Objective: identify which of 11 crystals that contain nitrogen has a band gap of 1.80 eV, within 0.10 eV. The band gap is calculated with HSEsol in VASP, one candidate at a time. The crystal structures were relaxed beforehand with a different method, PBE.

For guidance, the already known mean atomic mass of the candidates is tabulated below.

| candidate | structure | mean atomic mass (u) |
|---|---|---|
| ZnSiN2 | P3m1 | 30 |
| Zr3Si3N8 | Pm | 34 |
| BN | wurtzite | 12 |
| AlGa2N3 | P3m1 | 35 |
| GaN | rock salt | 42 |
| Al2GaB3P3N3 | P31m | 24 |
| TaNb5N6 | Pmm2 | 61 |
| AlGa2SbN2 | P3m1 | 53 |
| Al2Ga3InP3N3 | P31m | 43 |
| MgSiN2 | R3m | 20 |
| YInN2 | P3m1 | 58 |

Earlier results for crystals that contain nitrogen show that a higher mean atomic mass mostly goes with a smaller band gap. This guides the choice among crystals that contain nitrogen. TaNb5N6 is calculated first. Its band gap is 0.00 eV. To raise the value, a crystal with a lower mean atomic mass is taken: Al2Ga3InP3N3, at 43 u. Its result is 0.00 eV. The last value is too low. Moving to a lower mean atomic mass, the next candidate is ZnSiN2, with 30 u. It gives 1.86 eV. This is the crystal sought, and the search ends.